This search seeks the biaxial strain in the (001) plane for which Co9S8 (Fm-3m) has a density of 5.56 g/cm³, with a tolerance of 0.01 g/cm³. Each run is an r2SCAN calculation performed in VASP 6.6.1. Within this study, a crystal can be evaluated at -2, -1, 0, +1 and +2 % only.

The search begins at 0 %, where the result is 5.70 g/cm³. So far the value is too high. It is known that stretching a crystal usually lowers its density. The search therefore moves to +2 %, and the result is 5.55 g/cm³. The result lies within the tolerance, so the search is concluded. Exactly 5.56 g/cm³ would, by interpolation between the runs, correspond to a setting of about +1.87 %.